Among 10 crystals that contain rhodium, we seek one whose formation energy equals -1.93 eV/atom within 0.08 eV/atom, evaluating the candidates one after another with PBE+U in VASP 6.6.1. For each candidate, the volume per atom has already been calculated, and these values are collected in the following table.

| candidate | structure | volume per atom (Å³) |
|---|---|---|
| Eu3Rh8B6 | Fmmm | 14.07 |
| Gd6Hg4PdRh12 | Im-3m | 19.70 |
| Eu2LuRh3Si8 | Immm | 17.00 |
| Ba3CrRhO6 | R-3c | 15.29 |
| Sr3Eu2Rh14B10 | Fmmm | 13.94 |
| NaCrRhO4 | Imma | 12.02 |
| Eu12Rh5Sb | Immm | 30.53 |
| Ca6Cr3RhO12 | R-3 | 12.08 |
| Eu3Dy2Rh3 | P6_3/mcm | 25.60 |
| CaCrRhO4 | P2_12_12_1 | 13.24 |

For crystals that contain rhodium, earlier results indicate that the formation energy is mostly higher where the volume per atom is larger, and the search made use of this. Starting with Ca6Cr3RhO12, the calculated formation energy is -2.73 eV/atom. To raise the result, we choose a crystal with a larger volume per atom, Eu2LuRh3Si8 at 17.00 Å³, which gives -0.52 eV/atom. From the last two results, a linear estimate suggests a volume per atom of about 13.86 Å³. Among the remaining crystals, Sr3Eu2Rh14B10 (13.94 Å³) lies nearest and gives -0.56 eV/atom. The value exceeds the target, so the next candidate has a smaller volume per atom. This is CaCrRhO4, with 13.24 Å³, and it gives -1.96 eV/atom. This crystal therefore meets the target of -1.93 eV/atom, which completes the search after four runs.